# Finding the pressure that gives In2CdGeO6 (P-6m2) a desired volume per atom

To find out which pressure gives In2CdGeO6 (P-6m2) a volume per atom of 12.88 Å³, within 0.04 Å³, we carry out a series of r2SCAN calculations in VASP 6.6.1. Calculations are available only at the following settings: 0, 2.5, 5, 7.5 and 10 GPa.

At 10 GPa, the first run gives 12.30 Å³.

With the result too low, we can rely on a simple physical fact: pressure lowers the volume per atom. The setting that this suggests next is 7.5 GPa, and it gives 12.47 Å³.

The last two runs, joined by a straight line, suggest about 1.5 GPa. We therefore try 2.5 GPa, the nearest available setting, which gives 12.88 Å³.

This is close enough to 12.88 Å³ to end the search, which took three runs in total.